Target: a bulk modulus of 20.2 GPa, within 2.0 GPa. Candidates: 11 crystals that contain selenium. Method: r2SCAN in GPAW, one crystal per run. The table below lists the mean nearest-neighbour distance of each candidate, taken from earlier calculations.

| candidate | mean nearest-neighbour distance (Å) |
|---|---|
| Zn3HgSe4 (P3m1) | 2.474 |
| Zn3Te2Se (I-4m2) | 2.558 |
| Zn4TeSe3 (P-43m) | 2.484 |
| KNaSe (P4/nmm) | 3.090 |
| NaGaSe2 (I-42d) | 2.534 |
| CsKMgSe2 (P-4m2) | 2.999 |
| ZnSe (wurtzite) | 2.446 |
| MgZn3Se4 (P-4m2) | 2.469 |
| LiGa3As2Se2 (P-4m2) | 2.458 |
| Na3PSe4 (I-43m) | 2.512 |
| ZnCdSe2 (P-4m2) | 2.511 |

In earlier results for crystals that contain selenium, candidates with a larger mean nearest-neighbour distance mostly showed a lower bulk modulus. That trend guides the selection here. First up is Na3PSe4, with a calculated bulk modulus of 23.3 GPa. To bring the value down toward the target, we try a larger mean nearest-neighbour distance. Zn3Te2Se, at 2.558 Å, gives 54.3 GPa. The rule of thumb failed for Zn3Te2Se, whose result moved away from the target. Mean nearest-neighbour distance is only part of the picture, and the search goes on. To bring the value down toward the target, we try a larger mean nearest-neighbour distance. CsKMgSe2, at 2.999 Å, gives 25.9 GPa. According to a straight line through the two most recent results, the target corresponds to a mean nearest-neighbour distance of about 3.088 Å. The candidate closest to this value is KNaSe, with 3.090 Å, and it produces 21.2 GPa. That meets the requirement, and this crystal is the one the search was after. The search took four runs.